# Crystals of space group Pm that contain nitrogen screened by mean nearest-neighbour distance

Which of 8 crystals of space group Pm that contain nitrogen has a mean nearest-neighbour distance of 1.9062 Å, within 0.0100 Å? We calculate the mean nearest-neighbour distance with TPSS in VASP, one candidate at a time.

Here is the mean atomic mass of each candidate. These values are already known.

| candidate | mean atomic mass (u) |
|---|---|
| Ga5InN6 | 45.62 |
| Al5InN6 | 27.81 |
| Al2Ga3InN6 | 38.50 |
| AlGaIn2N4 | 47.80 |
| Al3Ga2InN6 | 34.94 |
| Nb2W3C2N3 | 80.34 |
| Ta2W3C2N3 | 97.95 |
| Al4GaInN6 | 31.38 |

Earlier results for crystals of space group Pm that contain nitrogen link the two properties: a higher mean atomic mass mostly comes with a larger mean nearest-neighbour distance. This holds for crystals of space group Pm that contain nitrogen, and we use it to guide the choice. Our first calculation is for Al4GaInN6. It gives 1.9165 Å. We are above the target. So we look for a lower mean atomic mass. Al5InN6, at 27.81 u, gives 1.9094 Å. It meets the target within the tolerance. We have found our crystal.